# Which of the crystals of space group I4/mcm meets the formation energy requirement

This memo describes a search among 14 crystals of space group I4/mcm for a crystal whose formation energy is -0.722 eV/atom, within 0.100 eV/atom. Each candidate is calculated in turn with SevenNet-l3i5 in SevenNet 0.13.0.

From earlier calculations, the volume per atom is already known for each candidate. The values are as follows.

| candidate | volume per atom (Å³) |
|---|---|
| YAlO3 | 10.35 |
| Al5Ru | 16.79 |
| Fe5SiB2 | 9.79 |
| LuAlO3 | 9.96 |
| Mo2B | 12.32 |
| Th2Tl | 31.34 |
| RuPbO3 | 12.79 |
| LaGaO3 | 12.09 |
| Zr2Ni | 18.53 |
| Sc2Co | 18.69 |
| TiSb2 | 21.86 |
| Th2Ag | 28.31 |
| TiRu2 | 15.11 |
| W5SiB2 | 12.91 |

Since earlier results for crystals of space group I4/mcm mostly pair a larger volume per atom with a higher formation energy, the volume per atom of each candidate serves as a guide to its formation energy.

We start with RuPbO3, which gives -0.921 eV/atom.

This is too low, so the next candidate has a larger volume per atom: TiRu2, whose volume per atom is 15.11 Å³. It gives -0.035 eV/atom.

A linear estimate puts the target at a volume per atom of about 13.31 Å³. Of the remaining crystals, W5SiB2 comes closest with 12.91 Å³, and its calculation gives -0.288 eV/atom.

The search stops here. Based on the results collected and the rule used for the search, the crystal we are looking for should have a volume per atom between 12.79 Å³ and 12.91 Å³, but no candidate that has not yet been tried lies in that interval. The nearest value found was -0.921 eV/atom, for RuPbO3.